Screening of crystals of space group Imm2 for a target density of states near the Fermi level

I wanted to find out which of 10 crystals of space group Imm2 had a density of states near the Fermi level of 0.12 states/eV per atom, within 0.02 states/eV per atom. The candidates were calculated one at a time with PBE in ABINIT 10.8.3. For the geometry, structures that had previously been relaxed with PBEsol were used. Before the search began, the mean atomic mass of each candidate was known. It is given below.

| candidate | mean atomic mass (u) |
|---|---|
| Nb2PbS | 106 |
| ScTaV2Re2 | 117 |
| HfTaWN3 | 98 |
| TaNbC2 | 74 |
| SiC | 20 |
| TaMoC2 | 75 |
| SnC3 | 39 |
| Si3GeC2 | 30 |
| HfTaNbN3 | 82 |
| TaWC2 | 97 |

The choice was guided by earlier results for crystals of space group Imm2, in which a higher mean atomic mass was mostly found together with a higher density of states near the Fermi level.

The first candidate was TaWC2, with a calculated density of states near the Fermi level of 0.57 states/eV per atom.

This was too high, so a crystal with a lower mean atomic mass was chosen next: Si3GeC2, whose mean atomic mass was 30 u. It gave 0.13 states/eV per atom.

This was the crystal that was being looked for, so the search ended.